**Finding the strain along [010] under uniaxial stress that gives Ge3PbO8 (C2/m) a chosen minimum direct gap**

Calculations with r2SCAN in VASP 6.6.1 seek the strain along [010] under uniaxial stress at which the minimum direct gap of Ge3PbO8 (C2/m) equals 1.14 eV, within 0.02 eV. Runs can be made at -1.6, -0.8, 0, +0.8 and +1.6 % only.

The first run is made at 0 %. The result is 0.99 eV.

The result is too low. A second run at −0.8 % shows the direction. It gives 1.07 eV.

A straight line through the last two runs reaches the target at about −1.50 %. The nearest available setting is −1.6 %. It gives 1.15 eV.

This is within the tolerance, and the search ended.

Each run described above is listed below. The rows follow the order of the runs.

```
strain (%)  minimum direct gap (eV)
0                              0.99
−0.8                           1.07
−1.6                           1.15
```